## Which of the sheets that contain lead comes closest to the wanted energy above the bulk

Candidates from a set of 11 sheets that contain lead are calculated in turn, with PBE+D3(BJ) in VASP, until one has an energy above the bulk within 0.020 J/m² of 0.194 J/m². The mean nearest-neighbour distance of each candidate is known from earlier calculations and is listed below.

| candidate | form | mean nearest-neighbour distance (Å) |
|---|---|---|
| Al2GePbI2 | single layer | 2.831 |
| TaPbPCl | 3 layers | 2.541 |
| MgPb3I8 | single layer | 3.108 |
| PbI2 | 4 layers | 3.241 |
| Tl2GePbTe2 | single layer | 2.822 |
| SnPbO2 | single layer | 2.281 |
| HfPbPN | single layer | 2.398 |
| MgPbO2 | 4 layers | 2.099 |
| SiPbCS | single layer | 2.033 |
| SiPbAs2 | 3 layers | 2.459 |
| SiPbN2 | 3 layers | 1.889 |

For sheets that contain lead, earlier results indicate that the energy above the bulk is mostly lower where the mean nearest-neighbour distance is larger. This serves as a guide.

1. HfPbPN is calculated first and gives an energy above the bulk of 0.697 J/m².
2. To bring the value down, a candidate with a larger mean nearest-neighbour distance is taken: PbI2, at 3.241 Å. The result is 0.202 J/m².

The result matches the target of 0.194 J/m² within the tolerance. This crystal is the one looked for.